For AlBN2 (P3m1), we look for the thickness of a film with (11-20) faces at which the minimum direct gap comes to 2.3 eV, within 0.1 eV. Each run is a calculation with PBE+D3(BJ) in CP2K 2026.2. These calculations start from structures that had been relaxed with PBEsol, not with the method used for the values themselves. Calculations are available only at the following settings: 4.3, 5.7, 7.1 and 8.6 Å.

Our starting point is 4.3 Å, which gives 1.9 eV. Since the first run already sat at one end of the range of settings and its value was too low, the remaining candidates all lie on one side of it. Of these, 7.1 Å comes next, and it gives 2.5 eV. One of the runs at 4.3 Å and 7.1 Å is above the target and the other below, so 5.7 Å, between them, comes next. It gives 2.3 eV. The result lies within the tolerance, so no further runs are needed.